We want the share of As replaced by P at which As2Te3 (R-3m) has a density of 5.747 g/cm³, give or take 0.010 g/cm³. I used r2SCAN+D3(BJ) in the unnamed code to find it. The settings available to me are 0, 25, 50, 75 and 100 %, and nothing in between.

At 25 %, the first result is 6.080 g/cm³.

That is too high. One run doesn't show which way to go, so I made a second one at 50 %. It gives 5.998 g/cm³.

The last step helped, but not enough. 75 %, further along, gives 5.747 g/cm³.

This one is within the tolerance. The search is finished.